Among 13 films that contain titanium, we seek a density of states near the Fermi level of 0.181 states/eV per atom, allowing a deviation of 0.020 states/eV per atom. Calculations with PBEsol in the unnamed code proceed one candidate at a time. The following table gives, for every candidate, the mean nearest-neighbour distance known from earlier calculations.

<table>
<tr><th>candidate</th><th>crystal structure</th><th>film</th><th>mean nearest-neighbour distance (Å)</th></tr>
<tr><td>TiVSi2Ge2(110)</td><td>F222</td><td>10.3 Å</td><td>2.495</td></tr>
<tr><td>Ti3Al2Mo(10-10)</td><td>P-3m1</td><td>11.6 Å</td><td>2.654</td></tr>
<tr><td>TiSi2(100)</td><td>Cmcm</td><td>5.3 Å</td><td>2.502</td></tr>
<tr><td>Ti2BC(010)</td><td>P2_1/m</td><td>9.1 Å</td><td>1.979</td></tr>
<tr><td>Hf2TiC3(110)</td><td>I4/mmm</td><td>9.0 Å</td><td>2.188</td></tr>
<tr><td>Ti4MoN5(100)</td><td>C2/m</td><td>12.9 Å</td><td>2.014</td></tr>
<tr><td>HfTiB2(100)</td><td>Pmn2_1</td><td>6.2 Å</td><td>2.045</td></tr>
<tr><td>Ti2ReWSi2(10-10)</td><td>–</td><td>8 Å, W at the surface</td><td>2.487</td></tr>
<tr><td>Ti2AlO5(001)</td><td>Cmcm</td><td>14.5 Å</td><td>1.860</td></tr>
<tr><td>TiN(110)</td><td>rock salt</td><td>4.5 Å</td><td>2.042</td></tr>
<tr><td>Ti2Ta2NbSi2Ge2(001)</td><td>–</td><td>13 Å, Ti at the surface</td><td>2.605</td></tr>
<tr><td>TiNiSi(100)</td><td>Pnma</td><td>12.2 Å</td><td>2.360</td></tr>
<tr><td>Ti4CO(110)</td><td>I4_1md</td><td>4.9 Å</td><td>2.024</td></tr>
</table>

For films that contain titanium, previous results indicate that mean nearest-neighbour distance and density of states near the Fermi level mostly rise together, so that a larger mean nearest-neighbour distance points to a higher density of states near the Fermi level. This serves as a guide in the search. For Ti3Al2Mo(10-10), our first candidate, the calculation yields 0.753 states/eV per atom. Too high a value calls for a smaller mean nearest-neighbour distance. With 2.188 Å, Hf2TiC3(110) fits, and its calculation yields 0.172 states/eV per atom. This is the crystal the search looks for, and the search ends after two runs.